The search covers 13 crystals that contain sulfur, of which one with a band gap of 1.336 eV, to within 0.080 eV, is required. Each candidate is calculated individually with PW91 in GPAW. Prior to these calculations, all structures were relaxed with r2SCAN. For each candidate, the mean atomic mass is already available and is listed below.

\begin{tabular}{lrr}
\hline
candidate & structure & mean atomic mass (u) \\
\hline
MgZnCd4S6 & P3m1 & 61.0 \\
NaAu3S2 & C2/m & 113.0 \\
ZnAg2SiS4 & I-42m & 54.7 \\
Zr3Si4SnS2O14 & Pm & 33.0 \\
WS3 & P4/ncc & 70.0 \\
Bi2Sb2Te4SeS & Cm & 128.3 \\
KCrS2 & R-3m & 38.8 \\
CaMg2CdS4 & Cm & 41.2 \\
Sn4Te2SeS & Pm & 105.1 \\
Pb2SO5 & C2/m & 65.8 \\
Cd4TeSeS2 & Cm & 90.0 \\
Ga2HgS4 & Aem2 & 66.9 \\
Ga2HgS4 & I-4 & 66.9 \\
\hline
\end{tabular}

Previous results for crystals that contain sulfur indicate that the band gap is mostly smaller where the mean atomic mass is higher. This relation informs the selection. The search begins with Cd4TeSeS2, whose band gap is calculated to be 0.397 eV. Since the value falls short of the target, the next candidate should have a lower mean atomic mass. The choice falls on MgZnCd4S6 (61.0 u), which gives 1.366 eV. With this value, the crystal meets the target of 1.336 eV and the search is complete after two runs.